Finding the biaxial strain in its plane that gives GaIn3Se3S (single layer) the minimum direct gap we want

Suppose we want the minimum direct gap of GaIn3Se3S (single layer) to be 2.03 eV, give or take 0.04 eV. What biaxial strain in its plane is needed? Calculations with PBE, using VASP 6.6.1, will tell us. Only the following settings are available for the runs: -2.4, -1.2, 0, +1.2 and +2.4 %.

Our first calculation is at 0 %. The result is 1.60 eV. We are below the target, and we cannot tell from one result which way to go. A run at +2.4 % gives 1.21 eV.

A linear estimate from the last two runs points to about -2.6 %. The nearest setting we can use is -2.4 %, and it gives 2.04 eV. This is near enough to 2.03 eV, so we stop after three runs.